We search for the biaxial strain in the (001) plane that brings the density of ZnTe (zinc blende) to 5.39 g/cm³. The tolerance is 0.01 g/cm³. All runs use PBE in VASP. We can run at -1, 0, +1 and +2 %. No other settings are possible.

The first run, at 0 %, gives 5.43 g/cm³.

The current value is too high. The next setting follows from physics, because stretching a crystal usually lowers its density. We choose +2 %. It yields 5.33 g/cm³.

By a linear estimate, the target lies at about +0.8 %. The next run is at +1 %, the nearest available setting. It yields 5.38 g/cm³.

This result meets the target. The search stops after three runs.